Point defects in crystals that contain sulfur screened for a given change in volume per atom

Among 11 point defects in crystals that contain sulfur, we looked for a crystal with a change in volume per atom of -2.14 %, within 0.20 %. Each candidate was calculated separately with r2SCAN+D3(BJ) in VASP. For each candidate, the distance to the site's neighbours was available from previous calculations. These values are listed here.

| candidate | crystal structure | defect | mean distance to neighbours (Å) |
|---|---|---|---|
| ZrSn3S8 | C2/m | 12.5% Sb | 2.913 |
| Ga4In2Se3S3 | Cm | 25% Si | 2.354 |
| Pt3SnSe6S2 | P3m1 | 16.7% Cl | 2.606 |
| Hf2SnS6 | P-3m1 | Br-doped, cell of 36 atoms | 2.771 |
| Zr2Sn2SeS7 | P3m1 | Al-doped, cell of 36 atoms | 2.450 |
| ZrSnSeS3 | P3m1 | N-doped, cell of 24 atoms | 2.209 |
| Mo4Se7S | P3m1 | 8.33% Sb | 2.661 |
| ZrPtSe2S2 | P3m1 | Br-doped, cell of 24 atoms | 2.795 |
| Mo2Se3S | P3m1 | Sb-doped, cell of 24 atoms | 2.754 |
| TaSn2Se4S2 | P3m1 | Cl-doped, cell of 36 atoms | 2.804 |
| Hf3Se5S | P3m1 | Br-doped, cell of 36 atoms | 2.779 |

Earlier results for point defects in crystals that contain sulfur showed that those with a larger distance to the site's neighbours mostly had a larger change in volume per atom, and this guided the choice of candidates.

We started with Br-doped Hf2SnS6, which gave 0.39 %. The result was above the target, and we moved to a smaller distance to the site's neighbours with Pt3SnSe6S2 with 16.7% Cl (2.606 Å), which gave 0.32 %. Since the value was too high, the next candidate had a smaller distance to the site's neighbours. This was Al-doped Zr2Sn2SeS7, with a distance to the site's neighbours of 2.450 Å, and it gave -2.92 %. The search was closed after three runs without a result. Judging by the computed values and the rule used to choose candidates, the wanted distance to the site's neighbours lay between 2.450 Å and 2.606 Å. None of the untried candidates had a distance to the site's neighbours in that interval. Al-doped Zr2Sn2SeS7's value of -2.92 % was the closest one reached.